Finding the biaxial strain in the (0001) plane that gives GeSnTe2 (R-3m) a target maximum zone-centre phonon frequency without LO shift

For GeSnTe2 (R-3m), I need the biaxial strain in the (0001) plane that brings the maximum zone-centre phonon frequency without LO shift to 133.88 cm⁻¹, within 0.50 cm⁻¹. The runs use MACE-MPA-0 in MACE. I have no settings other than 0, +1.2, +2.4 and +3.6 % to work with.

I begin with 0 % and get 140.53 cm⁻¹. Since the first run sat at an extreme setting and gave too high a value, only one direction is left to search. The next run used +2.4 %. It gave 133.57 cm⁻¹. This is close enough to 133.88 cm⁻¹. The search ends after two runs.